**Determination of the biaxial strain in the (100) plane that yields a prescribed Fermi velocity in TiTaRu2 (P4/mmm)**

Calculations with LAK in VASP are used to find the biaxial strain in the (100) plane for which TiTaRu2 (P4/mmm) attains a Fermi velocity of 3.412 ×10⁵ m/s, to within 0.005 ×10⁵ m/s. Prior to these calculations, the structures were relaxed with PBEsol. The settings considered here are restricted to -3, -1.5, 0, +1.5 and +3 %.

The search is begun at +3 %, where 3.398 ×10⁵ m/s is found.

The first calculation used the setting at one end of the range and gave a value below the target. The search was accordingly restricted to the remaining side, where +1.5 % yielded 3.423 ×10⁵ m/s. None of the available settings reproduces 3.412 ×10⁵ m/s within the tolerance. It lies between the values for the adjacent settings +1.5 % and +3 %, of which +1.5 % is the closer, with 3.423 ×10⁵ m/s. A straight line through both results reaches the target at approximately +2.2 %.